**Finding the strain along [0001] under uniaxial stress that gives WSe2 (P6_3/mmc) the wanted refractive index**

The refractive index of WSe2 (P6_3/mmc) should come to 3.67, within 0.01. I searched for the strain along [0001] under uniaxial stress that does this, using PBE+D3(BJ) in VASP 6.6.1. Keep in mind that the settings are limited to -4.5, -3, -1.5 and 0 %.

The starting point was −4.5 %, which gave 3.78. The first run used a setting at one end of the range, and its value was too high. So only settings on one side are left. Next I tried −1.5 %. It gives 3.67. This lies within the tolerance of the target. The search took two runs.